The question is which of 14 films with (100) faces has an ionisation energy of 6.373 eV, within 0.100 eV. To answer it, the ionisation energy is calculated with RPBE in SIESTA 5.4.2, one candidate after the other. Before these calculations, all structures were relaxed with PBE.

For each candidate, the band gap is already available from earlier calculations.

```
candidate         crystal structure    film  band gap (eV)
Ga2O3(100)                     C2/m  12.1 Å           2.05
YTaO4(100)                     P2_1   5.2 Å           3.01
LiGeBO4(100)                    I-4   4.6 Å           3.85
AlGa4P5(100)                  I-4m2   7.8 Å           1.38
KMgAs(100)                   P4/nmm  11.4 Å           0.96
Ga2In3As2P3(100)               Imm2   8.3 Å           1.25
Ga2InAs3(100)                 I-4m2  10.4 Å           0.88
Ga3As2N(100)                  I-4m2   3.8 Å           0.35
SiO2(100)                    C222_1  13.1 Å           1.45
SnSiO4(100)                 P-42_1m   6.8 Å           1.90
AlGaS3(100)                    C2/m  22.7 Å           1.41
ZrO2(100)                    Pca2_1  13.3 Å           3.64
Al5As4P(100)                   Imm2   4.0 Å           2.11
Ge5C(100)                      Imm2   3.8 Å           0.75
```

Earlier results indicate that, for films with (100) faces, the ionisation energy is mostly higher where the band gap is larger. The choice of candidates follows this pattern.

For Ge5C(100), the first candidate, the calculated ionisation energy is 4.591 eV. The value falls short of the target, so the next choice is Al5As4P(100), whose band gap is larger at 2.11 eV. Its result is 5.488 eV. Next comes ZrO2(100), whose band gap of 3.64 eV is closest to the linear estimate of 3.45 eV. Its result is 6.900 eV. A linear estimate based on the last two results points to a band gap of about 3.07 eV, and YTaO4(100), the nearest remaining candidate at 3.01 eV, yields 6.381 eV. This crystal is the one that was looked for, and the search ends here.